Among 15 films that contain selenium, the workflow seeks one with an ionisation energy within 0.06 eV of 5.38 eV, calculating the ionisation energy with LDA in GPAW 26.7.0 for one candidate at a time. Before these calculations, each structure was relaxed with PBE. Earlier calculations give the band gap of each candidate:

```
candidate	crystal structure	film	band gap (eV)
MgCdSeS(11-20)	P3m1	8.4 Å	1.958
SnPb2SeS2(11-20)	P3m1	4.3 Å	1.330
Zn3TeSeS(010)	Cm	4.1 Å	2.651
MgCd2Te2Se(11-20)	P3m1	6.8 Å	1.624
SiSe2(110)	I-42d	6.3 Å	1.773
Cd3TeSeS(010)	Cm	8.8 Å	1.281
Cu6Ag2SeO3(0001)	–	12 Å, Se at the surface	0.897
Al2SeS(100)	Pmn2_1	9.4 Å	0.992
Be3Se2S(11-20)	–	11 Å, S at the surface	4.260
ZnSe(110)	zinc blende	14.2 Å	1.385
SnPbSe2(100)	P4/nmm	8.7 Å	0.748
ZnHg2SeS2(11-20)	P3m1	6.2 Å	1.082
Zr2SeO3(010)	–	10 Å, Se at the surface	1.703
GaCuSe2(110)	I-42d	6.0 Å	0.755
ZnBe3TeSe2S(010)	Cm	15.2 Å	1.689
```

In earlier results on films that contain selenium, band gaps and ionisation energies mostly rise together, a larger band gap going with a higher ionisation energy. The search relies on this. The search starts with Zr2SeO3(010), whose ionisation energy comes out as 6.72 eV. Next, with a smaller band gap: SnPbSe2(100) (0.748 eV), giving 4.75 eV. A straight line through the last two results puts the target at a band gap of about 1.053 eV. Of the remaining candidates, ZnHg2SeS2(11-20) comes nearest (1.082 eV) and gives 5.92 eV. The linear estimate from the last two results is a band gap of about 0.928 eV. The closest candidate left is Cu6Ag2SeO3(0001), at 0.897 eV, which gives 5.26 eV. The result lies below the target, so the search moves to a larger band gap. Al2SeS(100), at 0.992 eV, gives 5.36 eV. This crystal is the one sought, and the search ends.